## Searching crystals of space group P6_3mc for a target band gap

The goal is a band gap of 0.45 eV, within 0.04 eV, among 11 crystals of space group P6_3mc. We calculate candidates one by one with PBEsol in SIESTA. The following table gives the formation energy of the candidates, taken from earlier calculations.

```json
[
  {"candidate": "KZnSb", "formation energy (eV/atom)": -0.234},
  {"candidate": "ZnPbSe2", "formation energy (eV/atom)": -0.403},
  {"candidate": "KMgSb", "formation energy (eV/atom)": -0.403},
  {"candidate": "ZnTlGe", "formation energy (eV/atom)": 0.291},
  {"candidate": "MgZn4O5", "formation energy (eV/atom)": -1.865},
  {"candidate": "YAuSn", "formation energy (eV/atom)": -0.880},
  {"candidate": "NaSnP", "formation energy (eV/atom)": -0.313},
  {"candidate": "VSbC2", "formation energy (eV/atom)": 0.878},
  {"candidate": "MgSn4O5", "formation energy (eV/atom)": -1.331},
  {"candidate": "BaNiO3", "formation energy (eV/atom)": -1.880},
  {"candidate": "LiZnSb", "formation energy (eV/atom)": -0.344}
]
```

Earlier results for crystals of space group P6_3mc show that those with a higher formation energy mostly have a smaller band gap. We use this to guide the choice.

The first candidate is NaSnP, and its band gap comes out as 0.51 eV.

We need a lower result, so we take KZnSb, with a higher formation energy of -0.234 eV/atom. The calculation gives 0.42 eV.

The search therefore ends with this crystal as the one we are looking for.